Out of 11 crystals of three elements, we look for a crystal whose minimum direct gap comes to 0.367 eV, allowing 0.060 eV. Its minimum direct gap is computed candidate by candidate with PBE in FLEUR MaX-R8.1. The structures used here were not relaxed with the same method but had been relaxed beforehand with rev-vdW-DF2. For each candidate, the mean atomic mass is known in advance, as shown in the following table.

<table>
<tr><th>candidate</th><th>structure</th><th>mean atomic mass (u)</th></tr>
<tr><td>Sc2Ge2S5</td><td>P-3m1</td><td>43.94</td></tr>
<tr><td>SnPbO2</td><td>P4/nmm</td><td>89.48</td></tr>
<tr><td>GePbO2</td><td>P4/nmm</td><td>77.96</td></tr>
<tr><td>WTeSe</td><td>P-6m2</td><td>130.14</td></tr>
<tr><td>W4Te7Se</td><td>P3m1</td><td>142.29</td></tr>
<tr><td>GePbO2</td><td>P4mm</td><td>77.96</td></tr>
<tr><td>SrSnO2</td><td>P4mm</td><td>59.58</td></tr>
<tr><td>GeBi4Te7</td><td>P-3m1</td><td>150.15</td></tr>
<tr><td>Ge2As2Te5</td><td>P-3m1</td><td>103.68</td></tr>
<tr><td>GeSb2Se4</td><td>R3m</td><td>90.29</td></tr>
<tr><td>ZnCdBr4</td><td>P2/m</td><td>82.90</td></tr>
</table>

For crystals of three elements, earlier results suggest that the mean atomic mass and the minimum direct gap tend to move in opposite directions: a higher mean atomic mass mostly comes with a smaller minimum direct gap. This guides the choice of candidates.

1. Taking Sc2Ge2S5 first, we obtain 0.922 eV.
2. That result is too high, so a crystal with a higher mean atomic mass comes next: SrSnO2, whose mean atomic mass is 59.58 u. It gives 1.306 eV.
3. With SrSnO2, the value moved away from the target rather than toward it. This shows that the mean atomic mass is not the only factor, and the search goes on. Being above the target, the result points toward a higher mean atomic mass, so we calculate Ge2As2Te5 (103.68 u) and find 0.391 eV.

This crystal is therefore the one the search was looking for.